Using the unnamed code with BLYP, we searched for the pressure that brought the density of LaAgO2 (P6_3/mmc) to 6.7 g/cm³, within a tolerance of 0.1 g/cm³. Only the settings 0, 5, 10 and 20 GPa were available for the calculations.

At 0 GPa, the initial run resulted in 5.6 g/cm³. It is known that pressure raises the density. As the current value was too low, 5 GPa was tried next and yielded 5.9 g/cm³. A linear estimate based on the last two runs gave about 18.3 GPa, and the next calculation was made at the nearest setting, 20 GPa. It gave 6.7 g/cm³. The target of 6.7 g/cm³ was thus met within the tolerance, and no further runs were made.

The runs were performed in the sequence given in the following table.

| pressure (GPa) | density (g/cm³) |
|---|---|
| 0 | 5.6 |
| 5 | 5.9 |
| 20 | 6.7 |